# The bulk modulus of crystals that contain sulfur: finding a suitable crystal

Our task is to find, among 14 crystals that contain sulfur, a crystal whose bulk modulus equals 82.0 GPa within 3.0 GPa. Calculations with PBEsol in VASP are carried out for one candidate at a time. For each candidate, the volume per atom has already been calculated. The table gives these values.

| candidate | structure | volume per atom (Å³) |
|---|---|---|
| Zn3CdSeS3 | R3m | 21.31 |
| Zn2Cd2SeS3 | Fmm2 | 22.66 |
| SrHfS3 | cubic perovskite | 23.71 |
| Mg2Hg2Se3S | Fmm2 | 26.56 |
| Zn3BeSeS3 | P3m1 | 18.74 |
| Cd4Te2SeS | Cm | 30.21 |
| Zn2SeS | P4/mmm | 17.14 |
| Ga2CuAuS4 | I-4 | 19.46 |
| Sn3SeS2 | P-3m1 | 24.55 |
| GeSnSeS | R3m | 22.81 |
| In4Te3S3 | P1 | 30.65 |
| K4Li4Te3S | I4mm | 27.28 |
| Hg4TeSeS2 | Pmm2 | 28.52 |
| OsS2 | Pa-3 | 14.70 |

Since earlier results for crystals that contain sulfur show that a larger volume per atom mostly accompanies a lower bulk modulus, we let the volume per atom guide the choice.

The first candidate is Mg2Hg2Se3S. Its bulk modulus comes out as 51.2 GPa.

Since the value is too low, the next candidate should have a smaller volume per atom. We choose SrHfS3 (23.71 Å³), which gives 83.4 GPa.

This meets the requirement, and the search is complete after two runs.